A search was made among 13 crystals of space group Amm2 that contain oxygen for a longitudinal speed of sound of 4.415 km/s, within 0.100 km/s, with each candidate calculated in turn using PBEsol in VASP.

The table below gives the volume per atom of every candidate, as known from previous calculations.

| candidate | volume per atom (Å³) |
|---|---|
| Sr2ScTaO6 | 13.22 |
| KNaTa2O6 | 12.51 |
| SnPbSb2Cl2O4 | 18.01 |
| Sr2HfTiO6 | 12.94 |
| AlIn3O4 | 16.73 |
| Mg2ZnCdO4 | 13.48 |
| ZnSiO3 | 13.06 |
| NaTa2AgO6 | 12.34 |
| RbKCu2O4 | 18.40 |
| Y3BiSeSO4 | 16.96 |
| BaZr2PbO6 | 14.60 |
| IrWO5 | 13.05 |
| MgZn2CdO4 | 13.46 |

In earlier results for crystals of space group Amm2 that contain oxygen, crystals whose volume per atom was larger mostly had a lower longitudinal speed of sound. Candidates were chosen with this in mind. For Sr2ScTaO6, the first candidate, the calculated longitudinal speed of sound was 6.439 km/s. As the value exceeded the target, the next candidate was Y3BiSeSO4, whose volume per atom was larger at 16.96 Å³. The result was 4.460 km/s. The value agreed with the target of 4.415 km/s, so this crystal was taken as the one sought.